**Choosing the pressure that gives HfSnO4 (P-4m2) a target density**

Using VASP 6.6.1 and r2SCAN, we search for the pressure at which HfSnO4 (P-4m2) reaches a density of 9.27 g/cm³ within 0.03 g/cm³. Calculations are available only at the following settings: 0, 3, 6, 9 and 12 GPa.

At 0 GPa, the first result is 8.89 g/cm³. Recall that pressure raises the density. The value so far being too low, the next run takes 3 GPa, and the result is 9.03 g/cm³.

A straight line through the last two runs reaches the target at about 8.1 GPa. The nearest available setting is 9 GPa, which gives 9.29 g/cm³. With this result inside the tolerance, the search ends after three runs.